For BaZr2PbO6 (P4/mmm), which pressure gives a band gap of 3.48 eV? A result within 0.01 eV counts. We find out with PBEsol in VASP. The calculations can be done at 0, 3, 6 and 9 GPa. No other settings are available.

We start at 0 GPa. The result is 3.29 eV.

Since the first setting was at the end of the list and gave a value that is too low, the remaining settings all lie on one side. We take 3 GPa. The result is 3.35 eV.

Draw a straight line through the last two results. It hits the target near 9.5 GPa. We run at 9 GPa, the closest setting we have, and get 3.48 eV.

Good, that is within the tolerance. No more runs are needed.